The task is to find a crystal with a band gap of 3.1 eV, within 0.1 eV, among 9 crystals that contain oxygen. Calculations run one by one with r2SCAN+rVV10 in the unnamed code. The mean atomic mass is already known for every candidate:

```
candidate           mean atomic mass (u)
Ba2Ti3PbO9 (P-3m1)                  51.3
Li2TaNbO6 (R-3)                     38.4
LaYGa2O6 (I-42m)                    46.3
ZnSn3O4 (I4mm)                      60.7
Ba2HfTiO6 (P4mm)                    59.7
TaNbO5 (Cmmm)                       50.6
ScBO3 (R-3c)                        20.8
SrZr2PbO6 (Pmm2)                    57.3
MgH2O2 (P-3m1)                      11.7
```

Guide for this search: among crystals that contain oxygen, those with a higher mean atomic mass mostly have a smaller band gap. This comes from earlier results. Candidate 1 is SrZr2PbO6. The calculated band gap is 3.9 eV. That is too high. Next comes a crystal with a higher mean atomic mass: ZnSn3O4, at 60.7 u. It gives 1.5 eV. Linear estimate: mean atomic mass about 58.4 u. Closest left: Ba2HfTiO6, at 59.7 u. Value: 2.9 eV. No crystal found. Expected mean atomic mass: between 57.3 u and 59.7 u, going by the results and the rule used to guide the search. No candidate left to try lies in that interval. Best result was Ba2HfTiO6, with 2.9 eV.